At which pressure does the Fermi velocity of KInPd (half-Heusler) reach 5.11 ×10⁵ m/s, within 0.02 ×10⁵ m/s? We answer this with PBE+rVV10L calculations in VASP. All structures used here come from a prior relaxation with PBE. We can only run the calculations at 0, 1.5, 3 and 4.5 GPa.

The first run, at 0 GPa, gives 4.94 ×10⁵ m/s. The value from the first run, made at the extreme setting, is too low. With only one direction left, we take 1.5 GPa next. The result is 5.12 ×10⁵ m/s. The result matches the target within the tolerance, so we stop here.